The goal is a volume per atom of 19.5 Å³ for ZrHfSe2O2 (Pmm2), within 0.1 Å³. We vary the pressure and calculate each setting with rSCAN in VASP. We pick the answer from 0, 2, 4, 6 and 8 GPa, because those are the only settings we can run.

We begin with 0 GPa, which gives 19.8 Å³. The current value is too high. Physics tells us that pressure lowers the volume per atom. On that basis we pick 4 GPa next and get 19.1 Å³.

Fitting a straight line to the last two runs puts the target near 1.7 GPa. We take 2 GPa, the closest setting, which yields 19.5 Å³. With this result inside the tolerance, the search is complete.